## Finding the biaxial strain in the (001) plane that gives Mg5ZnO6 (C2/m) a chosen band gap

We want to find the biaxial strain in the (001) plane at which Mg5ZnO6 (C2/m) has a band gap of 3.30 eV, with a tolerance of 0.03 eV. To do this, we run PBEsol calculations in GPAW at several settings. Runs were not possible at arbitrary settings. We could use -2.4, -1.2, 0, +1.2 and +2.4 % and no others.

Our first calculation is at 0 %. The result is 3.64 eV. That is higher than we want. One run alone does not show which way the setting should change, so a second run follows at +1.2 %, giving 3.47 eV.

Drawing a straight line through the last two results, we expect the target near +2.4 %. We take the closest setting we can, +2.4 %, and get 3.30 eV. This result meets the target within the tolerance, so we stopped the search at this point.

The next table gathers the runs from this section in the sequence in which they were done.

```
strain (%)	band gap (eV)
0	3.64
1.2	3.47
2.4	3.30
```